## On the effective hole mass of crystals that contain tin and the choice of a crystal with a set value

To find which of 11 crystals that contain tin reaches an effective hole mass of 0.465 mₑ to within 0.080 mₑ, candidates were calculated in turn using TASK as implemented in GPAW. The crystal structures used in these calculations had previously been relaxed with PBEsol. For each candidate, the band gap had already been calculated. These values are as follows.

| candidate | structure | band gap (eV) |
|---|---|---|
| TiSnO3 | P4mm | 1.53 |
| HfSi2SnO8 | Immm | 4.32 |
| ZnCdSn2O6 | R3 | 2.83 |
| HfSi2SnO8 | Pmmm | 3.53 |
| ZrSnO3 | P4mm | 2.44 |
| Si4GeSn | I-4m2 | 0.67 |
| SnSiO4 | Cmmm | 3.92 |
| ZrTiSn2O6 | I4mm | 2.19 |
| MgZnSn2O6 | R3 | 3.62 |
| ZrHfSn2O6 | R3m | 4.05 |
| HfZn2SnO6 | R3 | 4.36 |

Among crystals that contain tin, a larger band gap has in earlier results mostly gone with a larger effective hole mass, which served as a guide in choosing the next candidate.

Starting with ZrHfSn2O6, the calculation gives an effective hole mass of 0.880 mₑ. As the value is above the target, HfSi2SnO8 (Pmmm) is chosen next for its smaller band gap of 3.53 eV, and it gives 1.729 mₑ. The outcome for HfSi2SnO8 (Pmmm) runs counter to the expected trend, so the band gap cannot be the sole guide. Since the value exceeds the target, the next candidate is ZrTiSn2O6, whose band gap is smaller at 2.19 eV. Its result is 0.546 mₑ. The value being too high, the search turns to TiSnO3, which has a smaller band gap (1.53 eV). Its calculated value is 0.504 mₑ. Its result meets the target of 0.465 mₑ within the tolerance, which identifies it as the crystal sought.